Search among films with (11-20) faces for a given ionisation energy

Goal: find which of 11 films with (11-20) faces has an ionisation energy of 4.86 eV, within 0.10 eV. The ionisation energy is calculated for one candidate at a time with optB88-vdW in CP2K. Before these runs, all structures were relaxed using r2SCAN. Earlier calculations give the band gap of every candidate:

```
candidate         crystal structure    film  band gap (eV)
Al4PN3(11-20)                  P3m1   6.5 Å           1.59
CdSnAs2(11-20)                 R-3m   4.0 Å           1.26
SnPb4Te5(11-20)                R-3m   9.1 Å           0.82
GaCuO2(11-20)                  R-3m   7.4 Å           0.52
NaSbO3(11-20)                   R-3   5.3 Å           2.34
TaSiC2(11-20)                   R3m   6.4 Å           0.23
SrBi2O6(11-20)                P-31m  11.2 Å           0.80
Sr2Au2AsP(11-20)              P-6m2   8.8 Å           0.42
Al2GaAsP2(11-20)               P3m1   5.9 Å           0.55
Sc3AlN4(11-20)                 R-3m   7.7 Å           0.30
GaInAs2(11-20)                  R3m   8.3 Å           0.94
```

The choice follows earlier results for films with (11-20) faces: those with a larger band gap mostly have a higher ionisation energy as well. First candidate: Sc3AlN4(11-20), with an ionisation energy of 3.68 eV. Since the value is too low, GaInAs2(11-20) is tried next for its larger band gap of 0.94 eV. It gives 5.09 eV. A straight line through the last two results puts the target at a band gap of about 0.84 eV. Of those left, SnPb4Te5(11-20) comes nearest (0.82 eV) and gives 4.77 eV. This is the crystal sought, and the search ends.